### Finding the pressure at which Ba2ZrSnO6 (P4/mmm) attains a chosen volume per atom

This section concerns the pressure needed for the volume per atom of Ba2ZrSnO6 (P4/mmm) to reach 13.885 Å³, within a tolerance of 0.050 Å³. I ran PBE calculations in VASP 6.6.1 at successive settings. Calculations can be carried out only at the following settings: 0, 3, 6 and 12 GPa.

I began at 0 GPa and obtained 14.923 Å³. Given that pressure lowers the volume per atom, and that the value so far was too high, the appropriate next setting was 3 GPa. At this setting I found 14.627 Å³. The last two runs, joined by a straight line, point to about 10.5 GPa. At 12 GPa, the closest available setting, I obtained 13.898 Å³. With this value inside the tolerance, I stopped the search after three runs in total.